Selecting from films with (110) faces that contain ruthenium by surface energy

Among 13 films with (110) faces that contain ruthenium, the aim is a surface energy of 2.797 J/m² within 0.060 J/m². Candidates are calculated one after another with PBEsol in GPAW. Listed below is the mean nearest-neighbour distance for each candidate, as found in earlier calculations.

```
candidate      crystal structure    film  mean nearest-neighbour distance (Å)
TaAlRu2(110)              P4/mmm   4.4 Å                               2.5572
Ti2CuRu(110)              P4/mmm   8.6 Å                               2.5588
IrRu(110)                 P4/mmm   5.7 Å                               2.6200
TiRuO4(110)               I4_1md   4.6 Å                               1.8191
NbAlRu2(110)             Heusler   6.5 Å                               2.5862
RuGe(110)              CsCl type   4.2 Å                               2.5681
Al3Ru2(110)               I4/mmm   4.3 Å                               2.5448
AlRu(110)              CsCl type   4.2 Å                               2.5663
AlGaNiRu(110)               P4mm   4.2 Å                               2.4811
NiRu3(110)                  Pmmm   6.5 Å                               2.5423
CoRuSiGe(110)               P4mm   4.4 Å                               2.3440
TiGaNiRu(110)               P4mm   8.7 Å                               2.4962
TaVRu2(110)               P4/mmm  10.3 Å                               2.5581
```

Earlier results for films with (110) faces that contain ruthenium show that those with a larger mean nearest-neighbour distance mostly also have a higher surface energy. This guides the choice of candidates.

A first calculation, for IrRu(110), yields a surface energy of 3.553 J/m².

For CoRuSiGe(110), chosen for its smaller mean nearest-neighbour distance of 2.3440 Å after a result that was too high, the calculation gives 1.485 J/m².

From a linear estimate through the last two results, the target lies near a mean nearest-neighbour distance of 2.5191 Å. The closest remaining candidate is TiGaNiRu(110), at 2.4962 Å, which gives 1.813 J/m².

Too low. Moving to a larger mean nearest-neighbour distance, the next choice is NbAlRu2(110) (2.5862 Å), which yields 2.791 J/m².

That is close enough to 2.797 J/m², so the search stops after four runs.